We set out to find which of 11 films that contain scandium has a surface energy of 2.289 J/m², within 0.070 J/m², calculating the surface energy with PET-OMat-S in UPET for one candidate at a time.

As a starting point, the mean nearest-neighbour distance of each candidate, obtained in earlier calculations, is given in the table below.

```
candidate	crystal structure	film	mean nearest-neighbour distance (Å)
Y2ScInN4(110)	P4mm	9.5 Å	2.2766
ScSnSe2I(100)	I-4m2	4.5 Å	2.6388
ScAl3(111)	Cu3Au type	7.1 Å	2.8672
ScBi(001)	rock salt	8.9 Å	2.9600
ScNbC2(11-20)	R-3m	8.0 Å	2.1724
Sc3InN4(010)	C2/m	8.1 Å	2.1552
ScCo2Si2(100)	I4/mmm	5.6 Å	2.3460
ScVSi2(010)	Pmc2_1	5.0 Å	2.4899
ScAu3(0001)	P6_3/mmc	7.2 Å	2.8954
Sc5GeTe4(100)	I4/m	9.1 Å	2.7700
ScInN2(001)	I4_1/amd	6.8 Å	2.2218
```

The selection was guided by the trend seen earlier for films that contain scandium, in which a larger mean nearest-neighbour distance mostly comes with a lower surface energy.

The first candidate was ScAl3(111), whose surface energy came out as 1.147 J/m². This is too low, so we turned next to a crystal with a smaller mean nearest-neighbour distance, namely ScVSi2(010), whose mean nearest-neighbour distance is 2.4899 Å. It gave 1.589 J/m². As that fell short of the target, ScInN2(001) followed, a crystal with a smaller mean nearest-neighbour distance (2.2218 Å), and it gave 0.915 J/m². The result for ScInN2(001) moved away from the target, contrary to the rule of thumb, so the mean nearest-neighbour distance is evidently not all that counts. We continued the search from there. As that fell short of the target, Sc3InN4(010) followed, a crystal with a smaller mean nearest-neighbour distance (2.1552 Å), and it gave 2.299 J/m². The search therefore stopped with this crystal as the one being looked for.